**Which of the films that contain scandium has the wanted band gap**

The goal is to find, among 9 films that contain scandium, a crystal whose band gap is 1.65 eV to within 0.07 eV. The band gap was computed with PBEsol in VASP, candidate by candidate.

From earlier calculations we already know the mean nearest-neighbour distance of every candidate:

```
candidate	crystal structure	film	mean nearest-neighbour distance (Å)
Sc2Ni2SnTe(11-20)	R3m	4.3 Å	2.42
Sc3Al2N5(110)	I4/mmm	6.5 Å	2.06
Sr2ScVO6(100)	I4/m	8.3 Å	1.97
MgSc2Ga2(100)	P4/mbm	14.5 Å	2.71
KScO2(11-20)	R-3m	4.8 Å	2.21
Sc2InN3(010)	Immm	4.5 Å	2.19
Y2Sc3N5(100)	C2/m	19.0 Å	2.20
Sc3AlIn2N6(100)	C2/m	9.5 Å	2.13
Sc3Al2Ni3(111)	–	10 Å, Ni at the surface	2.51
```

What helps here is that, in earlier results for films that contain scandium, a larger mean nearest-neighbour distance has mostly come with a smaller band gap. So the mean nearest-neighbour distance can guide which one to check.

Y2Sc3N5(100) comes first, at 0.31 eV. Too low. Moving to a smaller mean nearest-neighbour distance, the next candidate is Sr2ScVO6(100) (1.97 Å), which gives 1.63 eV. It's within the tolerance, so this is the one. Total: two runs.